Suppose we need the change in volume per atom of SiGe (P3m1) to be -2.4 %, within 0.2 %. We find the pressure that achieves this by calculating with PET-MAD-S 1.6 in UPET at one setting after another. The available settings are 1, 2, 3 and 4 GPa. Any answer therefore has to be one of these values.

The first run, at 1 GPa, gives -1.3 %. We started at the edge of the range of settings. That result was too high, which left only the settings on one side as candidates. Of these, 3 GPa came next, with a result of -3.5 %. A straight line through the last two runs reaches the target at about 2.0 GPa. The nearest available setting is 2 GPa, which gives -2.4 %. This meets the target within the tolerance, and the search stops here. All together, three runs were made.